Which of the crystals of space group Cm meets a target formation energy

Among 8 crystals of space group Cm, one with a formation energy of -0.55 eV/atom within 0.04 eV/atom is the goal. We compute the formation energy candidate by candidate with PBE in SIESTA. The table below collects the volume per atom of every candidate, taken from earlier calculations.

| candidate | volume per atom (Å³) |
|---|---|
| Zn4Se3S | 23.2 |
| Cd2FeAgTe4 | 33.4 |
| Ta2Nb2AsP3 | 16.4 |
| ZnHgS2 | 23.6 |
| MgCdO2 | 14.6 |
| Si3Ge8Sn3 | 26.0 |
| SiGeSn | 26.8 |
| Co4Ni2PtIrSi8 | 12.8 |

The search draws on a trend among crystals of space group Cm: in earlier results, those with a larger volume per atom mostly show a higher formation energy.

A calculation for Ta2Nb2AsP3, the first candidate, yields -0.88 eV/atom. The value lies below the target, and Zn4Se3S, with a larger volume per atom of 23.2 Å³, comes next. The calculation yields -0.69 eV/atom. The last two results, joined by a straight line, reach the target at a volume per atom of about 28.2 Å³. Next comes SiGeSn, the closest left at 26.8 Å³, which gives 0.07 eV/atom. A linear estimate calls for a volume per atom of about 23.9 Å³. The nearest candidate still untried is ZnHgS2, at 23.6 Å³, and its result is -0.57 eV/atom. With this result, the search has found the crystal it looks for.